This section seeks, among 11 crystals that contain yttrium, one whose net spin moment per atom is 0.604 μB within 0.030 μB. Each candidate is calculated in turn with PBEsol in the unnamed plane-wave code. The table below lists the density of states near the Fermi level of each candidate, taken from earlier calculations.

```
candidate  structure  DOS within 0.2 eV of the Fermi level (states/eV per atom)
Y2MnFeO6       P-6m2                                                        0.3
YFeBC           P4mm                                                        0.7
Y2Mn2AlSb       Amm2                                                        1.3
YMn2GeC         Cmcm                                                        0.6
YMnSi         P4/nmm                                                        0.8
LaY2TiO6        P3m1                                                        0.2
BaY2NiO5        Immm                                                        0.3
YCo2Pb2       I4/mmm                                                        0.8
Y2CrCoO6       P-6m2                                                        0.6
Y2AlCoO6       P-6m2                                                        0.4
YMnGa         P4/nmm                                                        0.9
```

Earlier results for crystals that contain yttrium show that those with a higher density of states near the Fermi level mostly have a larger net spin moment per atom. This guides the choice among the candidates.

With Y2CrCoO6 as the first candidate, the result is 0.463 μB.

Next comes YMnSi, chosen for its higher density of states near the Fermi level of 0.8 states/eV per atom because the last result was too low, and it yields 0.618 μB.

This crystal is therefore the one that was sought.